Which share of Ru replaced by Al gives ScRu (CsCl type) a mean nearest-neighbour distance of 2.82 Å, within 0.01 Å? This is determined with PBE in VASP 6.6.1. The available settings are limited to 0, 25, 50, 75 and 100 %.

The search starts at 50 %, with a result of 2.85 Å. This is too high, and one run does not show which way to go. A second run at 0 % gives 2.78 Å. A straight line through the last two runs reaches the target at about 29 %. The nearest available setting, 25 %, gives 2.82 Å. This meets the target within the tolerance. The search ends after three runs.